### Which pressure gives WS3 (P6/mmm) the wanted lattice parameter c

Runs with GFN1-xTB in tblite were used to locate the pressure at which the lattice parameter c of WS3 (P6/mmm) equals 4.6295 Å to within 0.0030 Å. Runs are restricted to the following settings: 0, 1, 2, 3 and 4 GPa.

The first run, at 0 GPa, gives 4.6680 Å. So far the value is too high. The next setting follows from the fact that pressure usually shortens the lattice parameters, which points to 2 GPa. Its result is 4.6383 Å. The straight line through the two most recent points crosses the target at about 2.6 GPa. Running at 3 GPa, the nearest option, gives 4.6241 Å. Settings 2 GPa and 3 GPa are neighbours, and their results enclose 4.6295 Å. Neither is close enough. The nearest result is 4.6241 Å, from 3 GPa. Drawing a straight line between the two, the target would be reached near 2.6 GPa.